The question here is at which share of As replaced by P the lattice parameter c of CoNiAs2 (Pmma) comes to 5.99 Å, to within 0.02 Å. Calculations with PBEsol in GPAW 26.7.0 are used to find it. Keep in mind that runs are possible at 0, 25, 50, 75 and 100 % and at no other settings.

At 0 %, the first calculation yields 6.17 Å. Too high at the first, end-of-range setting. That leaves settings on one side only. The next, 25 %, gives 6.07 Å. By a linear estimate through the last two runs, the target lies near 45 %. The run at 50 %, the nearest available setting, gives 5.98 Å. This value is close enough to the target, so the search is finished.